Locating a crystal with a given mean nearest-neighbour distance among crystals that contain titanium

The search is among 13 crystals that contain titanium. The target is a mean nearest-neighbour distance of 2.755 Å, within 0.030 Å. Calculations are made singly, with LDA in VASP. Known values of mean atomic mass are given for all candidates in the following table.

| candidate | structure | mean atomic mass (u) |
|---|---|---|
| TiTe2 | Fd-3m | 101.02 |
| HfTi3O8 | C222 | 37.51 |
| CaTi2PbO6 | P4/mmm | 43.90 |
| Ti3Ga3In2 | P-6m2 | 72.80 |
| Ti4CN3 | Cmmm | 30.69 |
| ZrTiGe2O6 | I4mm | 38.03 |
| TiFe8WMo2 | P3m1 | 72.53 |
| TiVO3 | R3c | 29.36 |
| TiClF | P6_3/mmc | 34.10 |
| TiBr2 | CdI2 type | 69.22 |
| TiSi3O8 | C2 | 21.68 |
| TiCoCu2 | P4mm | 58.47 |
| TiPdRu2Si2 | P-6m2 | 68.77 |

The choice is guided by earlier results for crystals that contain titanium. In these, a higher mean atomic mass mostly went with a larger mean nearest-neighbour distance.

1. First, TiPdRu2Si2 is calculated. The result is 2.480 Å.
2. This is too low. So a crystal with a higher mean atomic mass is taken next: TiTe2, with 101.02 u. It gives 2.728 Å.

This is the crystal that was looked for, and the search ends.